Screening crystals that contain lithium by band gap

One at a time, candidates from 13 crystals that contain lithium are calculated with r2SCAN in the unnamed code until one shows a band gap of 1.647 eV, within 0.300 eV. Previous calculations provide the volume per atom for all candidates.

| candidate | structure | volume per atom (Å³) |
|---|---|---|
| Li2HfF6 | P-31m | 10.9 |
| Li2ZrF6 | P-31m | 10.9 |
| LiTaO3 | cubic perovskite | 12.1 |
| Li9SbAs2 | Immm | 15.4 |
| LiYbRhSb | F-43m | 18.1 |
| Li3As | Fm-3m | 14.2 |
| Li2InSbSe4 | I-4m2 | 22.3 |
| Li2TaNbO6 | R3 | 10.5 |
| Li2PbF6 | P321 | 11.8 |
| Li6SiSn2F18 | P3 | 10.8 |
| Li3Sb | I4/mmm | 17.5 |
| NaLiCO3 | P6_3/mmc | 11.8 |
| Li9BiSb2 | Immm | 17.9 |

For crystals that contain lithium, previous results indicate that the band gap is mostly smaller where the volume per atom is larger. The search uses this to select candidates. First, Li6SiSn2F18 is calculated. Its band gap comes out as 6.608 eV. The result is too high. The next candidate therefore has a larger volume per atom: Li3Sb, at 17.5 Å³, which gives 1.091 eV. Too low a result calls for a smaller volume per atom. The choice falls on Li9SbAs2, whose volume per atom is 15.4 Å³, and it gives 1.366 eV. The value matches 1.647 eV within the tolerance, so this is the crystal sought.